Adjusting the strain along [100] under uniaxial stress to set the band gap of K2BiSbF12 (Cmmm)

This section describes a search: at which strain along [100] under uniaxial stress does the band gap of K2BiSbF12 (Cmmm) come to 3.24 eV, within 0.01 eV? The calculations were done with PBE+D3(BJ), using GPAW. Before these calculations, the structures were relaxed with a different method, PBEsol. Keep in mind that calculations can be run only at -1.5, 0, +1.5 and +3 %, so the answer has to be one of these settings.

The first run, at +1.5 %, gives 3.37 eV. Since the result is too high and the direction is not yet known, a second run follows at 0 %, giving 3.32 eV. A linear estimate from the last two runs puts the target near -2.4 %. We run at -1.5 %, the closest setting available, and get 3.24 eV. This meets the target of 3.24 eV within the tolerance, so no further runs are needed.